# Finding the pressure that gives ZnCd4HgS6 (Cm) a chosen lattice parameter a

The aim is to find the pressure at which ZnCd4HgS6 (Cm) has a lattice parameter a of 17.639 Å, to within 0.020 Å. Each trial setting is calculated with Stillinger-Weber using LAMMPS. Runs are available at 0, 1, 2, 3 and 4 GPa and at no other settings.

The first run, at 0 GPa, gives 17.754 Å.

The value obtained so far is too high. Since pressure usually shortens the lattice parameters, the next run uses 1 GPa, which gives 17.652 Å. The result is close enough to the target of 17.639 Å, and no further runs are needed.